We look for the pressure at which Ba4NbInO8 (C2/m) has a density of 6.24 g/cm³. A deviation of up to 0.03 g/cm³ is accepted. Each run is a MACE-MPA-0 calculation with MACE 0.3.16. Runs can be done at 0, 3, 6 and 12 GPa and nowhere else. Any answer has to come from one of these settings.

Run 1 is at 0 GPa and gives 6.07 g/cm³. The search stands at a value that is too low. It is known that pressure raises the density. Following that, the next setting is 6 GPa. It gives 6.42 g/cm³. The last two runs suggest, by a straight line, a setting of about 2.9 GPa. The closest we can use is 3 GPa. It gives 6.25 g/cm³. This matches 6.24 g/cm³ within the tolerance. No further runs are needed.

The table below lists every run described above, in the order it was made.

```json
[
  {"pressure (GPa)": 0, "density (g/cm³)": 6.07},
  {"pressure (GPa)": 6, "density (g/cm³)": 6.42},
  {"pressure (GPa)": 3, "density (g/cm³)": 6.25}
]
```